Search over pressure for a set volume per atom of HfTiPb2O6 (P4/mmm)

Question: at which pressure does the volume per atom of HfTiPb2O6 (P4/mmm) reach 12.69 Å³, within 0.06 Å³? Calculations with PBEsol in VASP are used to find out. We can set up runs at 0, 5, 10, 15 and 20 GPa and at no other setting.

Starting at 0 GPa, the calculation gives 13.00 Å³.

So far the value is too high. Known from physics: pressure lowers the volume per atom. Next run uses 5 GPa and gives 12.67 Å³.

Target reached, and the search ends after two runs.